From 10 crystals that contain aluminium, find one with a formation energy of -0.671 eV/atom, to within 0.090 eV/atom. Candidates are calculated singly with PBE in Quantum ESPRESSO. The volume per atom of each candidate is known from earlier calculations:

\begin{tabular}{lrr}
\hline
candidate & structure & volume per atom (Å³) \\
\hline
Al7Ir3WMo & P312 & 14.947 \\
TaAlPb2O6 & P4/mmm & 12.562 \\
Al2GaInN4 & P-42m & 12.137 \\
AlBO3 & R-3c & 8.170 \\
Al3Ga2As5 & R3m & 23.628 \\
ScAlGa2O6 & P-6m2 & 10.925 \\
TiAlCoIr & P4mm & 13.540 \\
Zr2Al3Tl3 & P-4m2 & 21.092 \\
Al2CoNi & R3m & 13.033 \\
Al3Ag & Cu3Au type & 16.920 \\
\hline
\end{tabular}

Earlier results for crystals that contain aluminium show that those with a larger volume per atom mostly have a higher formation energy. This guides the choice of the next candidate. The search begins with Al3Ga2As5, which gives -0.431 eV/atom. The result lies above the target, so Zr2Al3Tl3, whose volume per atom is smaller at 21.092 Å³, is tried. It gives -0.032 eV/atom. This is a step in the wrong direction: Zr2Al3Tl3 does not follow the rule of thumb, showing that volume per atom is not the only factor. The search continues. Since the value is too high, the search moves to a smaller volume per atom. The choice is Al3Ag (16.920 Å³), which gives 0.036 eV/atom. Contrary to expectation, the value for Al3Ag lies further from the target. Clearly more than volume per atom matters, so the search goes on. To bring the value down, TiAlCoIr is taken next, since its volume per atom is smaller (13.540 Å³). The result is -0.703 eV/atom. Match found. The search is complete after four runs.